Using PET-OMat-S in UPET, we calculate the elastic constant C13 of 12 crystals of space group I-42m one at a time until one reaches 41.44 GPa, within 0.80 GPa.

Earlier calculations give the mean nearest-neighbour distance of each candidate, as listed in the following table.

| candidate | mean nearest-neighbour distance (Å) |
|---|---|
| Li2Cu2MoS4 | 2.3423 |
| Cu2HgGeTe4 | 2.6376 |
| CaCu2GeSe4 | 2.4829 |
| Ga2TlCuTe4 | 2.7205 |
| Mg2AlCuSe4 | 2.4702 |
| ScZn2CuSe4 | 2.4780 |
| Ca2GaAgSe4 | 2.5888 |
| TiCoCu2Se4 | 2.4165 |
| GaAgHg2Te4 | 2.7513 |
| Zn2AlCuSe4 | 2.4428 |
| Li2CdGeTe4 | 2.6925 |
| Mg2InCuS4 | 2.3933 |

For crystals of space group I-42m, earlier results indicate that the elastic constant C13 is mostly lower where the mean nearest-neighbour distance is larger. This relation helps in choosing which candidate to try.

The first candidate is Li2CdGeTe4, and its elastic constant C13 comes out as 19.35 GPa.

This is too low, so a crystal with a smaller mean nearest-neighbour distance is chosen next: TiCoCu2Se4, with a mean nearest-neighbour distance of 2.4165 Å. It gives 62.19 GPa.

Fitting a straight line to the last two results places the target at a mean nearest-neighbour distance of about 2.5502 Å. Among those left, Ca2GaAgSe4 with 2.5888 Å comes closest, and the calculation returns 33.88 GPa.

Being below the target, this result leads us to CaCu2GeSe4, which has a smaller mean nearest-neighbour distance of 2.4829 Å. The calculation returns 43.58 GPa.

The search can be summarised briefly. Its guiding rule and the values found so far indicate a mean nearest-neighbour distance between 2.4829 Å and 2.5888 Å for the wanted crystal. No candidate left to try has a value in that window, and so the search concludes without a result. Across the four runs, the value nearest the mark was 43.58 GPa, obtained for CaCu2GeSe4.